What thickness of a film with (10-10) faces puts the density of states near the Fermi level of ScAuGe (P6_3mc) at 0.393 states/eV per atom? Within 0.040 states/eV per atom is good enough. We try settings one by one with PBEsol in GPAW 26.7.0. Runs are possible at 3.7, 7.5, 11.2 and 14.9 Å. That's the full list.

Start with 7.5 Å. It comes out at 0.637 states/eV per atom. We're above the target. Which way to move? One run can't say. So we try 3.7 Å, and get 1.157 states/eV per atom. That moved us away from the target. So next is 11.2 Å, on the other side. We get 0.514 states/eV per atom. The value moved toward the target but stopped short. So we try 14.9 Å, further along. It gives 0.409 states/eV per atom. This one is within the tolerance. So we are finished. It took four runs.